## Target density for Si3SnC4 (P-43m): search over strain along [111] under uniaxial stress

For Si3SnC4 (P-43m), the strain along [111] under uniaxial stress is varied until the density comes to 4.51 g/cm³ within 0.01 g/cm³. Runs use VASP with LDA. The available settings are -1.6, -0.8, 0, +0.8 and +1.6 %. Runs at other settings are not possible.

The first run, at 0 %, gives 4.57 g/cm³. So far the value is too high. Given that stretching a crystal usually lowers its density, +0.8 % is run next and produces 4.54 g/cm³. From a straight line through the last two results, the target lies near +1.60 %. At +1.6 %, the closest available setting, the result is 4.52 g/cm³. With this result inside the tolerance, the search for 4.51 g/cm³ is complete.